At what biaxial strain in the (11-20) plane does the strain normal to the plane of LiNbO2 (P6_3/mmc) reach -0.35 %, to within 0.07 %? We answer this with PET-MAD-S 1.6 calculations in UPET. Since calculations could be done at -2, -1, +1 and +2 % only, the question must be answered among these values.

We begin at -1 % and obtain 0.40 %. The value so far is too high. Since a crystal that is stretched in a plane usually gets thinner across it, the next setting to try is +1 %, which gives -0.32 %. This lies within the tolerance, so -0.35 % counts as reached after two runs in total.